**Crystals of space group P6_222: search by volume per atom**

The goal is to find, among 10 crystals of space group P6_222, one with a volume per atom of 11.0 Å³ ± 0.3 Å³. Each candidate is calculated with PBE in VASP.

The mean atomic mass of each candidate is already known:

```
candidate  mean atomic mass (u)
B                         10.81
SiC                       20.05
Zn                        65.38
Si                        28.09
VSi2                      35.70
Te                       127.60
TaSi2                     79.04
BP                        20.89
GaN                       41.87
NbSi2                     49.69
```

Earlier results for crystals of space group P6_222 show that those with a higher mean atomic mass mostly have a larger volume per atom. This guides the choice of the next candidate. Starting with Zn, we obtain a volume per atom of 15.8 Å³. Above the target, so the search turns to a lower mean atomic mass. NbSi2, at 49.69 u, yields 14.7 Å³. The result is above the target. We move to a lower mean atomic mass and try GaN (41.87 u), which gives 10.8 Å³. With this result, the sought crystal is found and the search is complete.